Selecting a crystal with a target ionisation energy from films that contain oxygen

Among 12 films that contain oxygen, the search is for a crystal with an ionisation energy of 8.02 eV, within 0.20 eV, and the candidates are taken one by one and calculated with r2SCAN+D4 using VASP. Before these calculations were carried out, the crystal structures had been relaxed with a different method, r2SCAN.

The band gap of each candidate, known from earlier calculations, is listed in the following table.

| candidate | crystal structure | film | band gap (eV) |
|---|---|---|---|
| MgO(110) | rock salt | 6.0 Å | 2.6 |
| BaCeO3(001) | Pnma | 12.4 Å | 2.3 |
| Li2SiO3(110) | Cmc2_1 | 4.6 Å | 4.7 |
| MgSb2O6(100) | P4_2/mnm | 4.7 Å | 2.3 |
| LaCuSeO(100) | P4/nmm | 6.0 Å | 1.2 |
| LaSO(110) | Cmce | 10.7 Å | 2.2 |
| Bi2TeO2(101) | I4/mmm | 11.4 Å | 0.8 |
| SiO2(110) | rutile | 8.9 Å | 4.4 |
| Si2N2O(010) | Cmc2_1 | 11.1 Å | 3.7 |
| LiInSi2O6(001) | C2/c | 5.1 Å | 1.8 |
| LaCO(010) | C2/m | 7.9 Å | 3.2 |
| Au2O3(010) | Fdd2 | 12.8 Å | 0.4 |

For films that contain oxygen, earlier results indicate that a larger band gap mostly comes with a higher ionisation energy. This relation is used to direct the search. The first candidate is BaCeO3(001), and its ionisation energy is calculated to be 5.32 eV. Since this is too low, a crystal with a larger band gap is taken next: SiO2(110), with a band gap of 4.4 eV, which gives 8.09 eV. This is accordingly the crystal that the search set out to find.